We screen 12 crystals of space group C2/m for a maximum zone-centre phonon frequency without LO shift of 894.8 cm⁻¹, allowing 100.0 cm⁻¹, with sequential SevenNet-l3i5+D3(BJ) calculations in SevenNet 0.13.0. For each candidate, the volume per atom is known from earlier calculations, as the following table shows.

```
candidate,volume per atom (Å³)
ScInN2,12.0
MgZnH4O4,8.0
Sc4InN5,11.5
Sc4GeO8,12.1
As2Te3,27.5
Y6TaNbO14,13.3
As2Se3,23.1
Mg2In2O5,12.0
As2S3,20.2
MgTiO3,10.5
CaMgH4O4,9.3
In4GeO8,13.7
```

The choice of candidates follows a trend seen in earlier results for crystals of space group C2/m. In these, a larger volume per atom usually comes with a lower maximum zone-centre phonon frequency without LO shift. We start with In4GeO8 and obtain a maximum zone-centre phonon frequency without LO shift of 691.0 cm⁻¹. The value falls short of the target. We therefore choose Y6TaNbO14, whose volume per atom is smaller at 13.3 Å³, and obtain 838.2 cm⁻¹. With this result inside the tolerance, the search identifies this crystal and concludes after two runs.